Finding the pressure for a target lattice parameter c in AlN (wurtzite)

This run series determines the pressure at which the lattice parameter c of AlN (wurtzite) reaches 4.9835 Å, within 0.0030 Å. Each run is a PBEsol calculation in ABINIT. Only the settings 0, 1.5, 3, 4.5 and 6 GPa are available for runs.

The search starts at 4.5 GPa. The result is 4.9422 Å. The value so far is too low. Since pressure usually shortens the lattice parameters, the next setting is taken from the side this points to. That setting is 1.5 GPa. It gives 4.9691 Å. A straight line through the last two runs reaches the target at about -0.1 GPa. The nearest available setting is 0 GPa. The run at 0 GPa gives 4.9830 Å. The target of 4.9835 Å is reached within the tolerance. The search stops after three runs.